Among 14 crystals of space group I-4m2, we look for a volume per atom of 16.786 Å³, within 0.700 Å³. Calculations with PET-OMat-S in UPET test the candidates one after another. Known beforehand is the mean atomic mass of each candidate:

| candidate | mean atomic mass (u) |
|---|---|
| GaIn2SbAs2 | 95.16 |
| SnC | 65.36 |
| La2Ga5In5Co | 96.88 |
| Al3GaIn4As8 | 75.58 |
| Ga5In2N7 | 48.31 |
| CsFeNiAs2 | 79.46 |
| TbCoAgB2 | 69.47 |
| Pb5SeS4 | 124.32 |
| In2GeTe4 | 116.10 |
| TiSiO4 | 23.32 |
| Si3GePb4C8 | 67.61 |
| TiCu2PbO4 | 55.77 |
| LaCoAuGe2 | 108.01 |
| Al2CuAsS2 | 42.76 |

Among crystals of space group I-4m2, a higher mean atomic mass mostly goes with a larger volume per atom. Earlier results show this. We use it to pick the next candidate.

The search begins with In2GeTe4. It gives 31.597 Å³. Above target, so the search turns to a lower mean atomic mass. SnC has 65.36 u and gives 17.017 Å³. This is close enough to 16.786 Å³. The answer is SnC, with 17.017 Å³, after two runs.